We want to find the biaxial strain in the (11-20) plane that brings the strain normal to the plane of Li8HfO6 (R-3) to 1.43 %, within 0.20 %. The strain normal to the plane is calculated with PBEsol, using VASP. Only the settings -2.4, -1.2, +1.2 and +2.4 % can be used for the calculations.

At −1.2 %, the first calculation gives 0.84 %.
With the result too low, the choice of the next setting follows from the fact that a crystal that is stretched in a plane usually gets thinner across it. Running −2.4 % gives 1.78 %.
No available setting meets the tolerance. The target of 1.43 % lies between the results for the neighbouring settings −2.4 % and −1.2 %, but neither result is close enough. The nearer one is −2.4 %, at 1.78 %. A straight line between the two results reaches 1.43 % at about −2.0 %.